**Search for a target density among crystals that contain yttrium**

The search seeks, among 8 crystals that contain yttrium, one with a density of 5.4 g/cm³ to within 0.1 g/cm³, calculating each candidate in turn with GFN1-xTB in tblite.

The mean atomic mass of each candidate is already known:

```
candidate         mean atomic mass (u)
Y2Ga9InN12 (P1)                  45.34
YGa9In2N12 (P1)                  46.42
YGa3In2N6 (P31m)                 50.98
YAl2Ga5O12 (R3)                  34.17
YGa6InN8 (C2/m)                  45.88
YGa5N6 (Cm)                      43.46
YGa6InN8 (P-42m)                 45.88
YGa4InN6 (Cm)                    47.22
```

For crystals that contain yttrium, earlier results indicate that the density mostly rises with the mean atomic mass: a higher mean atomic mass usually means a higher density. This informs the selection.

Starting with YGa6InN8 (C2/m), the result is 7.0 g/cm³.

The value is too high. YAl2Ga5O12 is calculated next, because its mean atomic mass of 34.17 u is lower. The result is 5.4 g/cm³.

This crystal is therefore the one sought, and the search ends.